This section describes a search among 11 crystals that contain tin for one whose band gap equals 2.507 eV, within 0.100 eV. Each candidate is calculated individually with PBE in VASP.

Earlier calculations provide the mean nearest-neighbour distance for every candidate, as summarised in the following table.

```
candidate             mean nearest-neighbour distance (Å)
Cu2HgSnSe4 (I-4)                                    2.495
GeSnBi2O7 (Imma)                                    2.067
GeSn2Se3 (P-3m1)                                    2.942
SiGeSnPbO8 (P2)                                     1.906
Hf3SnO8 (Amm2)                                      2.049
PbSnS2 (P4/mmm)                                     2.964
ZnSnAsP (I2_12_12_1)                                2.469
GeSnO4 (Cc)                                         1.829
ZrRuSnPbO6 (R3m)                                    2.096
Si4Ge5Sn (R3m)                                      2.441
ZnSnPb6Te8 (P2/m)                                   3.168
```

For crystals that contain tin, previous results indicate that the band gap is mostly smaller where the mean nearest-neighbour distance is larger. The next candidate is chosen on this basis. The search begins with Cu2HgSnSe4. Its band gap is calculated to be 0.000 eV. Being below the target, this result points to a crystal with a smaller mean nearest-neighbour distance. GeSnO4, whose mean nearest-neighbour distance is 1.829 Å, gives 2.533 eV. The value agrees with the target of 2.507 eV within the tolerance, so this crystal is the one being looked for.